The task is to find the share of Sb replaced by P that brings the mean nearest-neighbour distance of AlGa5Sb6 (Cm) to 2.384 Å. A deviation of up to 0.008 Å is accepted. We use PBE in VASP 6.6.1. We can compute results at 0, 16.7, 50, 83.3 and 100 %, and at no other setting.

A first run at 0 % gives 2.691 Å. The search started from an extreme setting. That run gave a value that was too high. All remaining settings therefore lie on one side. The next choice was 50 %, which gave 2.466 Å.

The last two runs suggest, on a straight line, about 68 %. So the next run is at 83.3 %, the nearest setting. It gives 2.401 Å. The value moved the right way but has not reached the target. We continue to 100 %. It yields 2.382 Å. This matches the target within the tolerance, so the search ends after four runs.